**Searching over the thickness of a film with (001) faces to reach a target density of states near the Fermi level for Fe2Ni (I4/mmm)**

We searched for the thickness of a film with (001) faces at which Fe2Ni (I4/mmm) had a density of states near the Fermi level of 0.863 states/eV per atom, allowing a deviation of 0.008 states/eV per atom. All runs used PBE in VASP. We could only run calculations at 5.5, 11.1, 16.6 and 22.2 Å, so we limited the search to these settings.

We began with a run at 11.1 Å, which gave 0.942 states/eV per atom.

The value was above the target, but a single run did not show the direction to move in. We tried 5.5 Å next and got 1.023 states/eV per atom.

Because the last step went the wrong way, we turned around and tried 16.6 Å. The result was 0.887 states/eV per atom.

The value moved toward the target but did not reach it. We went further to 22.2 Å, which gave 0.867 states/eV per atom.

This was close enough. The setting 22.2 Å gave 0.867 states/eV per atom, and the search was finished after four runs.